Problem: find the shear strain between [1-100] and [0001] for which the calculated mean nearest-neighbour distance of Al4AsP3 (R3m) lies within 0.001 Å of 2.384 Å. Method: GFN1-xTB, in tblite 0.8.0. Only the following settings are available for runs: 0, +2.25, +4.5 and +6.75 %.

A first calculation at +2.25 % yields 2.389 Å. The first value lies above the target. To learn which way to move, we add a run at +4.5 %, giving 2.384 Å. We can stop here: at +4.5 % the value is 2.384 Å, close enough to the target of 2.384 Å.